Target: a formation energy of −0.3222 eV/atom ± 0.0800 eV/atom, among 8 crystals that contain gallium. Each formation energy is calculated individually with PBE in Quantum ESPRESSO. Previous calculations provide the volume per atom of every candidate, as listed below.

```
candidate   structure  volume per atom (Å³)
AlGaIn2As4       P3m1                 26.57
MnGaNiAg         P4mm                 14.22
LaMgGa          P-62m                 25.71
LuAlGa2O6          Cm                 11.67
Ga3BiAs2        I-4m2                 26.81
AlGa2P2N         Imm2                 17.16
YGaIn2O6           R3                 12.69
LaScGa2O6      P4/mmm                 11.37
```

Among crystals that contain gallium, a larger volume per atom has mostly gone with a higher formation energy in earlier results. The search uses this to pick candidates.

1. The first candidate is Ga3BiAs2, with a formation energy of −0.1768 eV/atom.
2. Since the value is too high, we choose LaMgGa, whose volume per atom is smaller at 25.71 Å³. The result is −0.4887 eV/atom.
3. A straight line through the last two results puts the target at a volume per atom of about 26.30 Å³. Of the remaining candidates, AlGaIn2As4 comes nearest (26.57 Å³) and gives −0.2918 eV/atom.

It is the crystal that was looked for, found after three runs.